# Finding the share of Ga replaced by Al at which Ga8SbP7 (Cm) reaches a target lattice parameter c

At which share of Ga replaced by Al does the lattice parameter c of Ga8SbP7 (Cm) reach 6.830 Å, within 0.007 Å? Calculations with GFN1-xTB in tblite 0.8.0 answer this. Calculations can be done at 0, 12.5, 62.5, 75 and 100 % and at no other setting.

The first run, at 12.5 %, gives 6.938 Å.

The value is too high. Since a single run does not show the direction, a second one follows at 62.5 % and gives 6.858 Å.

A straight line through the two latest results crosses the target near 80 %. The closest available setting is 75 %, and it yields 6.846 Å.

The last two runs, joined by a straight line, point to about 92 %. At 100 %, the nearest setting available, the result is 6.826 Å.

That meets the target: at 100 % the value is 6.826 Å, after four runs.